### Picking out a crystal with the right shear modulus from crystals that contain nitrogen

Our goal is a crystal with a shear modulus of 195.5 GPa, within 5.0 GPa, chosen from 9 crystals that contain nitrogen. The calculations use LDA in VASP, and we run them for one candidate at a time. Earlier calculations give us the formation energy of every candidate. These values are collected in the following table.

```
candidate,structure,formation energy (eV/atom)
NbN,I4_1md,-1.553
Hf4CN3,Pm-3m,-1.962
Sc5GaN6,P-62m,-1.862
Y2Al3GaN6,P3m1,-1.359
YScInN3,Imm2,-1.432
AlBAsN,R3m,-0.725
AlBSbN,R3m,-0.332
Li5AlTeN2,P4/mmm,-0.738
Sc6In2CN,Fm-3m,-1.066
```

Among crystals that contain nitrogen, a higher formation energy mostly goes together with a lower shear modulus, as earlier results show. This gives us a useful hint for choosing the next candidate.

To begin, we calculate Y2Al3GaN6 and obtain a shear modulus of 114.5 GPa.

Since the value is too low, a crystal with a lower formation energy is chosen next. This is Hf4CN3, with -1.962 eV/atom, and it gives 193.2 GPa.

This matches the target of 195.5 GPa, so this crystal is the one we were looking for. The search took two runs.